So here's the problem: for Zr (bcc), what pressure gives a density of 6.726 g/cm³, to within 0.007 g/cm³? We'll work it out with EAM calculations in LAMMPS. The set of possible runs is limited to 0, 0.5, 1 and 1.5 GPa.

At 0 GPa, the first calculation comes out at 6.626 g/cm³. The current value is too low. It is known that pressure raises the density. Following that, the next setting is 1 GPa, with a result of 6.703 g/cm³.

A straight line through the last two results hits the target at roughly 1.30 GPa. The nearest setting to that is 1.5 GPa, which gives 6.739 g/cm³. The search ends without a match. Settings 1 GPa and 1.5 GPa are neighbours, and the target of 6.726 g/cm³ lies between their results, but neither result is within the tolerance. The closer of the two is 1.5 GPa, at 6.739 g/cm³. Drawing a straight line between the two results, the target would be reached at about 1.32 GPa.